**Tuning the mean nearest-neighbour distance of MgZn2O3 (I-4m2) by biaxial strain in the (100) plane**

For MgZn2O3 (I-4m2), the biaxial strain in the (100) plane is sought at which the mean nearest-neighbour distance equals 1.9778 Å within a tolerance of 0.0010 Å. The mean nearest-neighbour distance is calculated with PBEsol using VASP. Calculations are available only at -1, 0, +1 and +2 %.

A first calculation at 0 % yields 1.9717 Å. The value obtained so far is too low. Since stretching a crystal usually moves its atoms apart, the next setting is +2 %, which gives 1.9851 Å.

A straight line through the two most recent results suggests the target near +0.9 %. The closest available setting is at +1 %, and there the value is 1.9783 Å. This satisfies the tolerance. The search therefore ends, having required three runs in total.